## Crystals of space group Cmmm with a chosen density

Here we look for a crystal among 12 crystals of space group Cmmm with a density of 9.58 g/cm³, within 0.40 g/cm³, calculating the density with LDA in VASP candidate by candidate. Below is the mean atomic mass of each candidate, known beforehand.

```
candidate   mean atomic mass (u)
HfV2W3                       139
YNi2Pt3                      132
CoCu3                         62
Co3NiSi8                      38
VCrO4                         28
YScInN3                       48
Na3Pb2                        97
SiPbO4                        50
TaV2W3                       139
AlW                          105
TiTa2NbC4                     69
ZrHfCo4Si4                    62
```

For crystals of space group Cmmm, earlier results point to a simple pattern: the mean atomic mass and the density tend to rise together. A higher mean atomic mass mostly means a higher density, and the choice follows from that.

First up is TaV2W3, with a result of 15.59 g/cm³.

Too high. Moving to a lower mean atomic mass, the next choice is CoCu3 (62 u), which yields 9.64 g/cm³.

This crystal is within the tolerance, and the search is complete.